The target is a lattice parameter a of 3.6621 Å for Ti3TaSi4 (Pmmm). A deviation of up to 0.0040 Å is acceptable. We change the share of Si replaced by Sn and calculate with r2SCAN in VASP 6.6.1. Keep in mind that only a few settings are available. They are 0, 6.25, 12.5 and 25 %.

At 12.5 %, the first calculation yields 3.6275 Å. The target is higher than this. With only one run, the direction is unknown. So we also calculate at 25 %, which yields 3.6640 Å.

That is what we wanted. The target of 3.6621 Å is reached within the tolerance, and the search ends after two runs. One last step is an interpolation between the runs. By that estimate, exactly 3.6621 Å lies at about 24.35 %.